Here is how I searched 9 crystals of two elements for a transverse speed of sound of 2.4 km/s, to within 0.1 km/s. Each candidate was calculated separately with PBEsol in VASP.

From earlier calculations, the mean nearest-neighbour distance of each candidate is already known:

| candidate | structure | mean nearest-neighbour distance (Å) |
|---|---|---|
| Si3Ge5 | P-43m | 2.41 |
| Al2S3 | R-3c | 2.37 |
| CoPt | Pmma | 2.58 |
| Al3Cd | P-6m2 | 2.85 |
| Al3Cu | P-3m1 | 2.64 |
| Ga2Ru | Fddd | 2.55 |
| Ta2Ag3 | I4/mmm | 2.82 |
| ZnPt | P4/mmm | 2.65 |
| LaBr3 | P6_3/m | 3.06 |

I chose with one rule in mind: for crystals of two elements, earlier results show the mean nearest-neighbour distance and the transverse speed of sound mostly move in opposite directions, so a larger mean nearest-neighbour distance points to a lower transverse speed of sound.

The first crystal I calculated was LaBr3, which gave 1.8 km/s. Too low. Next I took Al3Cd, whose mean nearest-neighbour distance is smaller (2.85 Å), and got 2.3 km/s. So this one fits, and I did not need to look further.